# A screen of films that contain nickel for a given maximum atomic spin moment

Here we have 14 films that contain nickel. We want one whose maximum atomic spin moment is 0.929 μB, give or take 0.100 μB. The runs use PBE in GPAW 26.7.0, one candidate at a time. Below is the density of states near the Fermi level of each candidate, as found in earlier calculations.

| candidate | crystal structure | film | DOS within 0.2 eV of the Fermi level (states/eV per atom) |
|---|---|---|---|
| MnNi2Ge(110) | Heusler | 4.1 Å | 0.688 |
| MnNi2Ge2(001) | Cmcm | 14.9 Å | 0.568 |
| CoNiPd(11-20) | P3m1 | 3.9 Å | 1.407 |
| NiPt(11-20) | R-3m | 6.8 Å | 1.565 |
| Ti4Ta2Ni3(111) | – | 10 Å, Ta at the surface | 1.619 |
| Fe3Ni5Ru2(110) | – | 9 Å, Ru at the surface | 1.068 |
| FeNi2Pt(101) | – | 8 Å, Pt at the surface | 0.934 |
| Fe2CoNi(110) | P4/mmm | 6.2 Å | 0.921 |
| Fe2Ni2Pd(001) | – | 13 Å, Pd at the surface | 0.917 |
| ZnFeNiSn(110) | P4mm | 6.4 Å | 0.712 |
| Ni4Pt3(100) | C2/m | 16.0 Å | 1.584 |
| MnGaNi2(100) | I4/mmm | 3.8 Å | 0.599 |
| Fe3Ni(111) | Cu3Au type | 4.1 Å | 1.154 |
| Ni2H(11-20) | R-3m | 5.1 Å | 1.480 |

We choose the next candidate with a rule from earlier results. For films that contain nickel, the maximum atomic spin moment is mostly smaller when the density of states near the Fermi level is higher. The first candidate is Fe2CoNi(110). Its maximum atomic spin moment comes out as 2.923 μB. This is too high. So we pick a crystal with a higher density of states near the Fermi level: NiPt(11-20), with 1.565 states/eV per atom. It gives 0.920 μB. With this crystal the search is complete.